Finding the strain along [001] under uniaxial stress that gives YZn (CsCl type) the wanted uniaxial stress

The goal is a uniaxial stress of -0.9 GPa for YZn (CsCl type), within 0.2 GPa. We vary the strain along [001] under uniaxial stress and calculate each setting with MACE-MPA-0 in MACE 0.3.16. We can run the calculations only at -3, -1.5, +1.5 and +3 %.

At -3 %, the first calculation yields -1.5 GPa. The current value is too low. Physics tells us that more stretching needs more tensile stress. On that basis we pick +1.5 % next and get 0.8 GPa. A straight line through the last two runs reaches the target at about -1.8 %. The nearest available setting is -1.5 %, which gives -0.8 GPa. That is within the tolerance, so no further runs are needed.